Task: find the biaxial strain in the (0001) plane at which the mean nearest-neighbour distance of Sc2Ge2Te5 (P-3m1) reaches 2.9351 Å, within 0.0010 Å. Calculations with rev-vdW-DF2 in VASP answer this. The available settings are limited to -1, 0, +1 and +2 %. No other values can be run.

The first run, at 0 %, gives 2.9164 Å.

The value is too low. Since stretching a crystal usually moves its atoms apart, the next run uses +2 %, which gives 2.9358 Å.

With this result inside the tolerance, the search ends. It took two runs.

An interpolation between runs puts the exact value of 2.9351 Å near +1.93 %.